### Matching a wanted maximum zone-centre phonon frequency without LO shift within a set of crystals of space group R-3m

This search looks among 11 crystals of space group R-3m for one with a maximum zone-centre phonon frequency without LO shift of 260.9 cm⁻¹, within 10.0 cm⁻¹. Candidates are calculated one by one with PET-OMat-S in UPET 0.3.1. Earlier calculations give the volume per atom of each candidate. The table lists these values.

| candidate | volume per atom (Å³) |
|---|---|
| Ga2TeS | 22.26 |
| Al5Ni2 | 14.18 |
| AuBiS2 | 22.09 |
| NaCrSe2 | 21.13 |
| MgSnTe2 | 29.92 |
| AlNi2Cu2 | 11.86 |
| Sc5Al2N7 | 10.65 |
| Co4NiSi10 | 12.86 |
| KGdO2 | 17.05 |
| PtSnO2 | 15.13 |
| CrCo3 | 10.84 |

Earlier results for crystals of space group R-3m show a trend. Those with a larger volume per atom mostly have a lower maximum zone-centre phonon frequency without LO shift. We use this to guide the choice. The search begins with Co4NiSi10. Its maximum zone-centre phonon frequency without LO shift is 378.7 cm⁻¹. Since the value is too high, we move to a larger volume per atom. The candidate is KGdO2 (17.05 Å³), which gives 445.1 cm⁻¹. KGdO2 does not follow the rule of thumb. Its result lies further from the target, which shows that the volume per atom is not all that counts. The search continues. Since the value is too high, we move to a larger volume per atom. The candidate is Ga2TeS (22.26 Å³), which gives 141.5 cm⁻¹. A straight line through the last two results puts the target at a volume per atom of about 20.21 Å³. Of the candidates left, NaCrSe2 comes nearest, with 21.13 Å³. It gives 255.4 cm⁻¹. This matches the target of 260.9 cm⁻¹. The search stops with this crystal.